The ionisation energy of films that contain vanadium and selection of a candidate with the target value

Among 13 films that contain vanadium, the one with an ionisation energy of 7.42 eV, within 0.20 eV, was sought. The ionisation energy was calculated for one candidate at a time at the PBEsol level with the unnamed plane-wave code. The following table lists the candidates together with their mean nearest-neighbour distance, taken from earlier calculations.

```
candidate             crystal structure                     film  mean nearest-neighbour distance (Å)
Li10V3Al5Co2O20(100)                  –  10 Å, Co at the surface                               1.8548
NbVO4(010)                       P2_1/c                    4.7 Å                               1.8509
ScVO4(001)                       I4_1/a                   10.6 Å                               1.7845
Na3VO4(100)                       I-42m                    5.0 Å                               1.8762
BiVO4(100)                     I4_1/amd                    7.3 Å                               1.7937
V2O5(100)                          Pmmn                    5.3 Å                               1.6656
Li2VAlO4(100)                      Pmmn                    4.0 Å                               1.8537
VTl2CS(11-20)                     P-6m2                    3.5 Å                               2.2814
HfVO4(100)                         P2_1                    4.8 Å                               1.8894
VSbO4(100)                        I-4m2                    3.9 Å                               1.7993
Hf2VSi3C6(11-20)                      –   10 Å, V at the surface                               1.9122
Mg2V2O7(110)                       C2/m                    5.0 Å                               1.7615
MgVO3(010)                         Cmcm                   10.1 Å                               1.8150
```

Among films that contain vanadium, a larger mean nearest-neighbour distance has been found in earlier results to go mostly with a lower ionisation energy, and the selection was guided accordingly.

The first candidate was Li10V3Al5Co2O20(100), for which an ionisation energy of 3.61 eV was obtained.

The value being below the target, the next candidate was V2O5(100), which has a smaller mean nearest-neighbour distance (1.6656 Å). It gave 8.29 eV.

Fitting a straight line to the last two results pointed to a mean nearest-neighbour distance of about 1.7008 Å. Next was Mg2V2O7(110), with 1.7615 Å, the nearest available. Result: 7.47 eV.

Since this result lies within the tolerance, the search was concluded with this crystal.